At which biaxial strain in the (100) plane does the density of Si3Ge5 (Pmm2) come to 4.29 g/cm³, within 0.01 g/cm³? We determine this with PBEsol in GPAW 26.7.0. The available settings are -1.5, -0.75, 0, +0.75 and +1.5 %, and no others.

We start at −0.75 % and obtain 4.31 g/cm³.

The value so far is too high. Since stretching a crystal usually lowers its density, the next run moves to 0 %, which gives 4.26 g/cm³. No available setting meets the target. The neighbours −0.75 % and 0 % bracket 4.29 g/cm³, yet both miss it by more than the tolerance. −0.75 % comes closest, at 4.31 g/cm³, and linear interpolation places the target near −0.45 %.